This search goes through 13 crystals of four elements, calculating one minimum direct gap at a time with HSE06@PBE in GPAW, until one comes within 0.20 eV of 6.63 eV. Note the two steps: the structures were relaxed with PBE, and the properties were calculated afterwards with a different method. For every candidate, the mean atomic mass is already known. It is given in the following table.

| candidate | structure | mean atomic mass (u) |
|---|---|---|
| Li2CdSiSe4 | I-4 | 58.8 |
| K4GeCS6 | P-62m | 36.1 |
| Al2Ga2InAs5 | Imm2 | 68.3 |
| Tl9Sb2AsS9 | P3m1 | 116.5 |
| LaMg2TaO6 | R-3 | 46.4 |
| AlInSi2O7 | C2/m | 28.2 |
| BaZrAl2O6 | R32 | 37.9 |
| Zn4TeSe2S | Pm | 72.4 |
| Sr2NbInO6 | Fm-3m | 47.9 |
| CaHClO | P6_3mc | 23.1 |
| MgZnTe2O8 | P2 | 39.4 |
| K2Hg3Ge2Se8 | C2 | 97.1 |
| SiGe2PbO8 | P3 | 42.4 |

The choice of candidate is guided by earlier results for crystals of four elements, in which a higher mean atomic mass mostly came with a smaller minimum direct gap.

We begin with Zn4TeSe2S. Its minimum direct gap comes out as 1.51 eV.

The value lies below the target. We therefore choose a crystal with a lower mean atomic mass, namely CaHClO (23.1 u), which gives 6.68 eV.

With a result this close to 6.63 eV, this crystal is the answer, found after two runs.